**Films with (110) faces: crystal with a given electron affinity**

We seek, among 14 films with (110) faces, one whose electron affinity is 3.7 eV within 0.1 eV, calculating the electron affinity of one candidate at a time with PBE in ABINIT 10.8.3.

The table lists the band gap of each candidate as obtained in earlier calculations.

<table>
<tr><th>candidate</th><th>crystal structure</th><th>film</th><th>band gap (eV)</th></tr>
<tr><td>LiH(110)</td><td>rock salt</td><td>8.5 Å</td><td>3.216</td></tr>
<tr><td>NaLiSi4N6(110)</td><td>–</td><td>9 Å, Na at the surface</td><td>3.072</td></tr>
<tr><td>BP(110)</td><td>zinc blende</td><td>20.9 Å</td><td>0.368</td></tr>
<tr><td>AlN(110)</td><td>zinc blende</td><td>7.8 Å</td><td>2.263</td></tr>
<tr><td>CdO(110)</td><td>zinc blende</td><td>5.5 Å</td><td>0.820</td></tr>
<tr><td>AlAs(110)</td><td>zinc blende</td><td>4.1 Å</td><td>1.943</td></tr>
<tr><td>K4Na2Te3(110)</td><td>–</td><td>8 Å, K at the surface</td><td>1.775</td></tr>
<tr><td>Al5As3P2(110)</td><td>–</td><td>10 Å, P at the surface</td><td>0.833</td></tr>
<tr><td>Si(110)</td><td>diamond</td><td>9.7 Å, H-capped</td><td>1.079</td></tr>
<tr><td>GaP(110)</td><td>zinc blende</td><td>11.7 Å</td><td>1.210</td></tr>
<tr><td>BaTe(110)</td><td>rock salt</td><td>5.0 Å</td><td>2.358</td></tr>
<tr><td>LiSi2N3(110)</td><td>–</td><td>9 Å, Li at the surface</td><td>3.597</td></tr>
<tr><td>KI(110)</td><td>CsCl type</td><td>9.2 Å</td><td>2.969</td></tr>
<tr><td>LiPN2(110)</td><td>I-42d</td><td>9.7 Å</td><td>2.933</td></tr>
</table>

Trend for films with (110) faces from earlier results: larger band gap, mostly smaller electron affinity. The candidates are chosen accordingly.

Run 1, LiPN2(110): 3.2 eV.

Below the target, so the choice moves to a smaller band gap. AlN(110) (2.263 eV) gives 3.2 eV.

The result falls short of the target. Next: K4Na2Te3(110), whose band gap is smaller (1.775 eV). Result: 1.8 eV.

With K4Na2Te3(110), the result moved away from the target. The rule of thumb fails here, so band gap is not the only factor. The search continues. Since the last result is too low, the next candidate has a smaller band gap: BP(110), at 0.368 eV, giving 5.1 eV.

A straight line through the last two results puts the target at a band gap of about 0.965 eV. Nearest among those left: Si(110) (1.079 eV), which gives 3.6 eV.

This meets the target of 3.7 eV, so the search ends with this crystal.